The search covers 11 crystals of space group R-3m that contain oxygen. Target: a density of 2.176 g/cm³, within 0.200 g/cm³. Each run is one PBEsol calculation in VASP for one candidate.

The table below gives the mean atomic mass of all candidates. These values are known beforehand.

```
candidate,mean atomic mass (u)
MgZn4O5,37
RbKCr2O3,40
Na2Li2TeO,34
Li4Fe3NiO8,24
Cu3AuO2,70
CoAuO2,72
Li4TaRh3O8,40
GdZnPO,67
InAg7O4,78
Mg2ScAl3O8,22
TiGeO4,31
```

Earlier results for crystals of space group R-3m that contain oxygen give a useful rule. A higher mean atomic mass mostly comes with a higher density. So the mean atomic mass guides the choice.

For GdZnPO, the first candidate, the density is 6.824 g/cm³. The result is above the target. Next: a crystal with a lower mean atomic mass, namely TiGeO4 (31 u). Result: 2.259 g/cm³. The result is within the tolerance of the target. We have found the crystal.